The aim is to find, among 11 sheets that contain selenium, a crystal with an electron affinity of 3.35 eV, accepted within 0.06 eV. Each candidate is calculated separately with HSE06, using VASP 6.6.1. The crystal structures used here were relaxed beforehand with PBE+D3(BJ).

The table below lists the band gap of each candidate, taken from earlier calculations.

| candidate | form | band gap (eV) |
|---|---|---|
| MoSe2 | 2 layers | 1.64 |
| Bi4Te3Se3 | single layer | 1.44 |
| GaSe | single layer | 2.95 |
| Sb2Se3 | 2 layers | 1.22 |
| Bi4Te5Se | 2 layers | 0.83 |
| SnSe2 | single layer | 1.42 |
| Sb4Se3S3 | 2 layers | 0.67 |
| Al2TeSe | 2 layers | 2.05 |
| WMoSe4 | single layer | 2.08 |
| BiSb3Te5Se | single layer | 1.04 |
| P2Se3 | 2 layers | 2.43 |

The choice of candidates is guided by earlier results for sheets that contain selenium: there, a larger band gap mostly comes with a smaller electron affinity.

The first calculation is for MoSe2. Its electron affinity comes out as 3.83 eV. Since the value is too high, a candidate with a larger band gap is chosen next. This is WMoSe4, whose band gap is 2.08 eV, and its result is 3.52 eV. The last two results, joined by a straight line, meet the target at a band gap of about 2.32 eV. Of the remaining crystals, P2Se3 (2.43 eV) is closest. It gives 3.41 eV. This crystal is the one that was looked for, so the search ends here.